To find where the minimum direct gap of Al3GaO6 (R3) equals 4.815 eV within 0.050 eV, we vary the biaxial strain in the (0001) plane and calculate each setting with PBE in VASP 6.6.1. We compute this quantity only at -2.4, -1.2, 0, +1.2 and +2.4 %.

Starting at 0 %, we obtain a value of 4.609 eV. Being too low, this result needs a second run to indicate the direction. At +1.2 %, we obtain 4.303 eV.

A straight line through the last two runs reaches the target at about -0.8 %. The nearest available setting, -1.2 %, gives 4.780 eV. This run satisfies the tolerance and completes the search.

The runs appear below in the sequence in which we performed them.

```
strain (%)  minimum direct gap (eV)
0                             4.609
1.2                           4.303
-1.2                          4.780
```